The task: find the pressure at which HfSi2N4 (Cc) has a lattice parameter a of 6.154 Å, within 0.003 Å. We use PBEsol in VASP for each run. Only a fixed set of settings can be run: 0, 2, 4 and 6 GPa.

The first try is at 0 GPa, and it gives 6.201 Å.

With the value too high, we look to what we know: pressure usually shortens the lattice parameters. This points to 4 GPa, which gives 6.155 Å.

Good, that is within the tolerance. No more runs are needed.